## In search of the right biaxial strain in the (001) plane: the volume per atom of ZrRu (CsCl type)

Calculations with r2SCAN, performed in the unnamed code, are used to locate the biaxial strain in the (001) plane at which ZrRu (CsCl type) has a volume per atom of 17.3 Å³, within 0.1 Å³. Calculations are available only at the following settings: -2.4, -1.2, 0, +1.2 and +2.4 %.

A first calculation at -1.2 % yields 17.0 Å³.

It is well established that stretching a crystal usually gives it more volume. As the current result was too low, the setting 0 % was the sensible next choice, and it returned 17.3 Å³. With this result inside the tolerance, the search is complete after two runs.